The minimum direct gap of ScGe2SbTe5 (P3m1) should come to 0.335 eV (tolerance 0.004 eV). The strain along [11-20] under uniaxial stress is varied, and each setting is calculated with rev-vdW-DF2 in Quantum ESPRESSO. We can set up runs at 0, +1.2, +2.4 and +3.6 % and at no other setting.

The first setting tried is +2.4 %, which gives 0.357 eV. With the value above target, the next run goes to +3.6 % to see the trend. It gives 0.336 eV. Close enough to 0.335 eV. Stopped after two runs.